# Search among crystals that contain iron for a given net spin moment per atom

This search covers 13 crystals that contain iron. It seeks a net spin moment per atom of 0.32 μB (tolerance 0.04 μB) and calculates it with r2SCAN+rVV10 in VASP for one candidate at a time. The geometries come from an earlier relaxation with rev-vdW-DF2. The table lists the density of states near the Fermi level of every candidate, taken from earlier calculations.

| candidate | structure | DOS within 0.2 eV of the Fermi level (states/eV per atom) |
|---|---|---|
| FeTe | P4/nmm | 0.57 |
| Fe2TeSe | P4mm | 0.63 |
| MnFeP2S6 | C2 | 0.45 |
| FeBr2 | P-3m1 | 0.81 |
| FeSe | wurtzite | 0.90 |
| Fe2SeSO | P-6m2 | 0.86 |
| FeSe | rock salt | 1.49 |
| NaFeH4 | Cmmm | 0.42 |
| LiFeH4 | Cmmm | 0.10 |
| FeCuO4 | Amm2 | 0.52 |
| FeNiTeSe | Pmm2 | 0.96 |
| FeCuTeSe | Pmm2 | 0.49 |
| CdFeO2 | P4/mmm | 0.34 |

Among crystals that contain iron, a higher density of states near the Fermi level has mostly gone with a larger net spin moment per atom in earlier results, and the choice follows this. Calculated first, MnFeP2S6 has a net spin moment per atom of 0.90 μB. Above the target. A lower density of states near the Fermi level is tried with CdFeO2 (0.34 states/eV per atom), which gives 0.95 μB. The result for CdFeO2 moved away from the target, against the rule of thumb. Density of states near the Fermi level is not all that counts. The search goes on. Since that is too high, LiFeH4 is run next for its lower density of states near the Fermi level (0.10 states/eV per atom). It gives 0.31 μB. This crystal is the one looked for, found after three runs.